The task is to find the biaxial strain in the (0001) plane at which AlAgS2 (P3m1) has an electronic permittivity of 8.287, to within 0.020. Calculations with PBEsol, performed in VASP 6.6.1, provide the answer. Only the settings -3, -1.5, 0, +1.5 and +3 % can be used in the calculations.

The first run, at 0 %, gives 8.032. The value is below the target, and one run alone does not indicate the direction of change. A second run at +3 % gives 7.932. The value moved away from the target. The search therefore turns to -1.5 %, on the other side, which gives 8.139. From the last two runs, a linear estimate gives about -4.7 %. The next run is made at -3 %, the setting closest to it, with the result 8.286. This agrees with the target of 8.287 within the tolerance, which concludes the search after four runs.